Using PET-MAD-S 1.6 in UPET 0.3.1, the biaxial strain in the (001) plane was adjusted from run to run to bring the in-plane stress of TiO2 (rutile) to -5.489 GPa, within 1.000 GPa. The available settings are limited to -3, -1.5, +1.5 and +3 %.

A first calculation at -3 % returns -12.245 GPa. The current value is too low, and more stretching needs more tensile stress. The search therefore continued with -1.5 %, which produced -5.737 GPa. As this is close enough to the target of -5.489 GPa, no further runs were needed.